I looked for a density of states near the Fermi level of 0.73 states/eV per atom, within 0.02 states/eV per atom, among 10 crystals of the Cu3Au type. Each candidate was calculated in turn, using LDA in SIESTA 5.4.2.

Below is what earlier calculations give for the mean nearest-neighbour distance of each candidate.

```
candidate  mean nearest-neighbour distance (Å)
HfIr3                                   2.7524
InPt3                                   2.8073
LiAu3                                   2.7953
ZnAu3                                   2.8268
NiPd3                                   2.6551
Zn3Sb                                   2.8824
Ni3Si                                   2.4229
FeNi3                                   2.4374
TiZn3                                   2.6735
GaAu3                                   2.8583
```

Earlier results help here. For crystals of the Cu3Au type, those with a larger mean nearest-neighbour distance mostly show a lower density of states near the Fermi level. So the mean nearest-neighbour distance guides the search.

The first run was for LiAu3. It gave a density of states near the Fermi level of 0.30 states/eV per atom. That falls short. A crystal with a smaller mean nearest-neighbour distance should help, so I ran NiPd3, whose mean nearest-neighbour distance is 2.6551 Å. It gave 1.76 states/eV per atom. Drawing a straight line through the last two points gives a mean nearest-neighbour distance of roughly 2.7540 Å. HfIr3, at 2.7524 Å, is the nearest one left. It gave 0.66 states/eV per atom. The result was below the target. So I went to a smaller mean nearest-neighbour distance and chose TiZn3 (2.6735 Å). That gave 0.73 states/eV per atom. TiZn3 comes out at 0.73 states/eV per atom, which meets the target. That took four runs.